# Adjustment of the volume per atom of Ca (fcc) by variation of strain along [001] under uniaxial stress

Calculations with SevenNet-0 in SevenNet were used to establish at which strain along [001] under uniaxial stress the volume per atom of Ca (fcc) comes to 42.16 Å³, with a tolerance of 0.02 Å³. Runs can be carried out at -3, -2, -1 and 0 % and at no other settings.

The first setting tested was -2 %, giving 41.96 Å³. Because stretching a crystal usually gives it more volume, a result that is too low indicates on which side the next setting lies. 0 % was therefore run, giving 42.17 Å³. This lies within the tolerance, and the search was completed.